At which pressure does the density of PbSe (rock salt) reach 8.600 g/cm³, within 0.040 g/cm³? I answer this with r2SCAN calculations in VASP. Runs are available at 0, 2, 4 and 6 GPa and at no other setting.

The first calculation is at 0 GPa. It gives 8.058 g/cm³. The current result is too low. I use the fact that pressure raises the density to choose the side, and run 2 GPa. The result is 8.351 g/cm³. Drawing a straight line through the last two results, I expect the target near 3.7 GPa. I run the closest available setting, 4 GPa, and get 8.616 g/cm³. This is within the tolerance of the target, so I stop here after three runs.